### CaSi2 (CdI2 type): finding the biaxial strain in the (11-20) plane that gives the wanted maximum zone-centre phonon frequency without LO shift

We calculate the maximum zone-centre phonon frequency without LO shift of CaSi2 (CdI2 type) with PBEsol in VASP 6.6.1 at several values of the biaxial strain in the (11-20) plane, and stop when it reaches 458.7 cm⁻¹ within 1.0 cm⁻¹. At present the workflow accepts just the settings -2.25, -1.5, -0.75 and 0 %.

At 0 %, the first calculation yields 433.5 cm⁻¹. At the outermost setting the first run gives a value that is too low. The remaining candidates all lie on one side, and the next run, with -1.5 %, gives 449.6 cm⁻¹. A straight line through the last two runs reaches the target at about -2.35 %. The nearest available setting is -2.25 %, and it gives 458.3 cm⁻¹. This is within the tolerance, so the search ends.